A formation energy of −1.48 eV/atom, within 0.10 eV/atom, is sought among 11 crystals that contain zirconium. Candidates are calculated one after another with r2SCAN in VASP 6.6.1. The table lists the candidates with their mean nearest-neighbour distance. The values come from earlier calculations.

\begin{tabular}{lrr}
\hline
candidate & structure & mean nearest-neighbour distance (Å) \\
\hline
Zr4CN3 & C2/m & 2.296 \\
ZrTi2CN2 & I4/mmm & 2.118 \\
ZrTiO4 & I-4m2 & 1.986 \\
ZrHf2Pb3O9 & Cm & 2.111 \\
BaSrZrTiO6 & F-43m & 2.166 \\
ZrHfAl6 & Cmcm & 2.819 \\
Zr2Ta3C5 & I4/mmm & 2.230 \\
ZrIr2MoSi2 & Pmn2\_1 & 2.498 \\
ZrSe & NiAs type & 2.755 \\
ZrNb5N6 & R32 & 2.221 \\
ZrTi2TaN4 & C2/m & 2.135 \\
\hline
\end{tabular}

For crystals that contain zirconium, earlier results link a larger mean nearest-neighbour distance with a higher formation energy in most cases. The choice of the next candidate followed this rule.

The first calculation, for ZrHfAl6, gives −0.49 eV/atom. The result is too high. The next crystal, ZrSe, has a smaller mean nearest-neighbour distance of 2.755 Å. It yields −1.45 eV/atom. The crystal meets the condition. The search took two runs.